There are 13 sheets that contain sulfur to choose from. The target is an electron affinity of 4.77 eV, with a tolerance of 0.06 eV. The candidates are calculated one after another with LDA in GPAW with local orbitals. A relaxation with r2SCAN+D3(BJ) was done first. The calculations here use the resulting structures.

Earlier calculations provide the band gap of all candidates. These values are listed below.

```
candidate          form  band gap (eV)
Bi2S3          2 layers           0.74
Hf2SnS6    single layer           0.89
MoS2       single layer           1.60
SiS        single layer           0.18
ZrSn3S8    single layer           0.55
WMoTe2S2   single layer           1.28
GaIn3Se3S      2 layers           0.95
MoSeS      single layer           1.57
WS3            3 layers           1.16
TiS3           2 layers           0.18
ZrHfSe3S       2 layers           0.31
Hf2Se3S    single layer           0.48
Hf2TiS6    single layer           0.50
```

Among sheets that contain sulfur, a larger band gap mostly goes with a smaller electron affinity. This is known from earlier results. It helps us choose the next candidate. The first candidate is ZrSn3S8. Its electron affinity comes out as 6.14 eV. The value lies above the target. A crystal with a larger band gap is therefore next. This is MoS2, at 1.60 eV. The result is 4.56 eV. From the last two results, a straight line points to a band gap near 1.46 eV. Among those left, MoSeS has the closest value, 1.57 eV. The calculation gives 4.31 eV. The result for MoSeS moved away from the target, against the rule of thumb. So the band gap is not all that counts. The search continues. Since the value is too low, the search moves to a smaller band gap. The next candidate is WMoTe2S2, with 1.28 eV. It gives 4.03 eV. The result for WMoTe2S2 is further from the target than before. The rule of thumb predicted the opposite. So the band gap does not explain everything. The search continues from here. Since the value is too low, the search moves to a smaller band gap. The next candidate is Bi2S3, with 0.74 eV. It gives 5.42 eV. A linear estimate from the last two results gives a band gap of about 0.99 eV. The closest remaining candidate is GaIn3Se3S, at 0.95 eV. Its result is 4.76 eV. This crystal meets the target. No further candidates need to be checked.